Among 9 films with (110) faces that contain nitrogen, a crystal with a band gap of 4.19 eV, within 0.10 eV, is sought. Each band gap comes from an r2SCAN calculation in VASP 6.6.1, done one candidate after another.

The table below lists the mean nearest-neighbour distance of each candidate, taken from earlier calculations.

| candidate | crystal structure | film | mean nearest-neighbour distance (Å) |
|---|---|---|---|
| Ca2AuN(110) | Cmcm | 6.8 Å | 2.41 |
| LiSi2N3(110) | Cmc2_1 | 9.2 Å | 1.74 |
| Al2InN3(110) | Cmc2_1 | 9.8 Å | 1.89 |
| Ge2N2O(110) | Cmc2_1 | 4.9 Å | 1.75 |
| Nb2VCN2(110) | I4/mmm | 4.3 Å | 2.10 |
| SrCaN(110) | P2/m | 9.5 Å | 2.41 |
| ScInN2(110) | P4/mmm | 4.6 Å | 2.20 |
| GaN(110) | rock salt | 7.5 Å | 2.03 |
| HfTiCN(110) | P4/mmm | 6.6 Å | 2.16 |

The choice is guided by earlier results for films with (110) faces that contain nitrogen: those with a larger mean nearest-neighbour distance mostly have a smaller band gap.

The first candidate is HfTiCN(110), with a band gap of 0.00 eV.

LiSi2N3(110) follows, as its mean nearest-neighbour distance of 1.74 Å is smaller and the last result was too low. The result is 4.17 eV.

With the target of 4.19 eV met within the tolerance, this crystal is the one that was looked for.